## Biaxial strain in the (010) plane and the volume per atom of Mo2TeSe3 (Imm2)

Calculations with PBE+D3(BJ) in VASP are used to determine the biaxial strain in the (010) plane at which Mo2TeSe3 (Imm2) has a volume per atom of 21.13 Å³, within 0.04 Å³. Calculations are available only at -0.75, 0, +0.75 and +1.5 %, so the question can be answered only for these settings.

At 0 %, the initial calculation yields 20.87 Å³. As the result is too low and stretching a crystal usually gives it more volume, the search moves to +1.5 %. That run gives 21.36 Å³. A straight line through the last two runs reaches the target at about +0.80 %. The nearest available setting is +0.75 %, which gives 21.11 Å³. This lies within the tolerance, and the search ends.

All calculations made in the course of the search appear in the following table, in chronological order.

| strain (%) | volume per atom (Å³) |
|---|---|
| 0 | 20.87 |
| 1.5 | 21.36 |
| 0.75 | 21.11 |